Out of 10 crystals of three elements, the goal is one with an elastic constant C33 of 495.5 GPa, within 10.0 GPa. Candidates are calculated one after another with PET-OMAD-S+D3(BJ) in UPET. For each candidate, the mean nearest-neighbour distance is known from earlier work. The table lists them.

\begin{tabular}{lr}
\hline
candidate & mean nearest-neighbour distance (Å) \\
\hline
W4TeS7 (P3m1) & 2.4187 \\
Al5AsP4 (R3m) & 2.3555 \\
Al2AsP (P3m1) & 2.3745 \\
HfSiC2 (R3m) & 1.9541 \\
ZrSiC2 (R3m) & 1.9587 \\
Si7SnC8 (R3m) & 1.8847 \\
Ga5As4P (R3m) & 2.3949 \\
Sc6GaN7 (R-3m) & 2.1910 \\
NaTaO3 (P4/mbm) & 2.0709 \\
Zn4SeS3 (P3m1) & 2.3108 \\
\hline
\end{tabular}

A rule of thumb from earlier work on crystals of three elements: where the mean nearest-neighbour distance is larger, the elastic constant C33 is mostly lower. This guides the choice here.

The calculation for W4TeS7, the first candidate, gives 99.8 GPa. The result is below the target, so I moved to a crystal with a smaller mean nearest-neighbour distance, namely Si7SnC8 (1.8847 Å). That gives 502.0 GPa. So this crystal is the one, found after two runs.